This search goes through 12 crystals of space group P-43m that contain selenium, calculating one Young's modulus at a time with PBEsol in VASP, until one comes within 2.0 GPa of 49.3 GPa.

The table below collects the volume per atom of the candidates, taken from earlier calculations.

```
candidate	volume per atom (Å³)
Mg3HgSe4	26.80
Cu3PSe4	20.21
K7NaSe4	35.53
Na3CaBiSe4	31.39
Zn4Te3Se	26.52
Mg3PbSe4	29.07
Na3CaLuSe4	29.51
Rb4TiSe4	35.35
Na3CaLaSe4	32.09
ZnCd3Se4	26.66
Hg3PbSe4	31.34
K4TiSe4	31.93
```

Earlier results for crystals of space group P-43m that contain selenium show that those with a larger volume per atom mostly have a lower Young's modulus. We use this to guide the choice of the next candidate. The search starts with K7NaSe4, which gives 20.9 GPa. The value lies below the target. We therefore choose a crystal with a smaller volume per atom, namely Mg3PbSe4 (29.07 Å³), which gives 13.2 GPa. Here the rule of thumb fails: the result for Mg3PbSe4 lies further from the target. Other things besides the volume per atom matter, and we go on. Since the result is below the target, we look for a smaller volume per atom. Cu3PSe4, at 20.21 Å³, gives 63.9 GPa. Since the result is above the target, we look for a larger volume per atom. Zn4Te3Se, at 26.52 Å³, gives 64.0 GPa. The result for Zn4Te3Se moved away from the target, against the rule of thumb. So the volume per atom is not all that counts. The search goes on. Since the result is above the target, we look for a larger volume per atom. Mg3HgSe4, at 26.80 Å³, gives 40.0 GPa. That is too low. Moving to a smaller volume per atom, we take ZnCd3Se4, whose volume per atom is 26.66 Å³. Its result is 48.9 GPa. That is close enough to 49.3 GPa, and the search among the crystals is complete.